# Tuning the volume per atom of Ga3InS4 (P3m1) by adjusting the biaxial strain in the (0001) plane

The question is simple: for which biaxial strain in the (0001) plane does the volume per atom of Ga3InS4 (P3m1) come to 23.438 Å³, within a margin of 0.070 Å³? Calculations with rev-vdW-DF2 in VASP supply the answer. Any answer has to come from a short list, since runs are available at -1, 0, +1 and +2 % and nowhere in between.

We begin at 0 %, which yields 22.962 Å³.
Because stretching a crystal usually gives it more volume, a value that is too low points towards +2 %. Running that setting yields 23.619 Å³.
A straight line through the last two runs reaches the target at about +1.4 %. The nearest available setting is +1 %, which gives 23.291 Å³.
The search ends without a match. The target of 23.438 Å³ lies between the results for +1 % and +2 %, which are neighbouring settings, but neither comes within the tolerance. The closer of the two is +1 %, at 23.291 Å³, and a straight line between the two results would reach the target at about +1.4 %.